Reaching a wanted distance to the site's neighbours in MoTe2 (sheet) by adjusting the share of Te replaced by As

We now ask at which share of Te replaced by As the distance to the site's neighbours of MoTe2 (sheet) reaches 2.5476 Å, to within 0.0010 Å, and we answer this with calculations using PBEsol in VASP. We should keep in mind that runs are possible only at 0, 4.17, 7.14 and 12.5 %.

Our first run is made at 0 % and returns 2.7059 Å. The first run was made at one end of the range of settings, and its value came out too high. Only settings on one side of it are left to try, so we turn next to 4.17 %, which gives 2.5589 Å.

That step moved the right way yet fell short, so the next run is at 7.14 %, further along, and it yields 2.5516 Å. The last step went in the right direction but not far enough, so we move further on, to 12.5 %. It gives 2.5452 Å. The neighbouring settings 7.14 % and 12.5 % give results on either side of the target of 2.5476 Å, yet neither falls within the tolerance. The closer of the two is 12.5 %, with 2.5452 Å, and a straight line between the two results would reach the target at about 10.5 %.